**Searching crystals that contain oxygen for a given minimum direct gap**

The aim is to find, among 13 crystals that contain oxygen, a crystal with a minimum direct gap of 4.9 eV within 0.1 eV. Candidates are calculated one after another with PBEsol in VASP. For each candidate, the formation energy is already available from earlier calculations.

| candidate | structure | formation energy (eV/atom) |
|---|---|---|
| Li2TiO3 | C2/c | −2.74 |
| TaNbBi2O8 | Pm | −2.09 |
| Ca2ZrSnO6 | Pm | −2.76 |
| Sr3HfSnO7 | I4mm | −2.90 |
| ZrSi3O8 | R3m | −2.91 |
| TaPb2AsO6 | Amm2 | −1.77 |
| TiSiO4 | P2_1/c | −2.92 |
| SiSn3O8 | C2 | −1.88 |
| Mg4ZnO5 | I4/m | −2.54 |
| HfSiO4 | P-6m2 | −3.11 |
| Ba3BPO3 | P6_3/mmc | −2.34 |
| CaLi2PbO4 | I-42m | −1.88 |
| LiTaO2 | P6_3/mmc | −2.49 |

Earlier results for crystals that contain oxygen show that those with a higher formation energy mostly have a smaller minimum direct gap. This guides the choice of candidates.

First in line is Ba3BPO3, with a calculated value of 1.7 eV.

To bring the value up, the search moves to a lower formation energy. With −3.11 eV/atom, HfSiO4 is chosen, and it gives 4.9 eV.

That matches the target of 4.9 eV, so this is the crystal that was sought.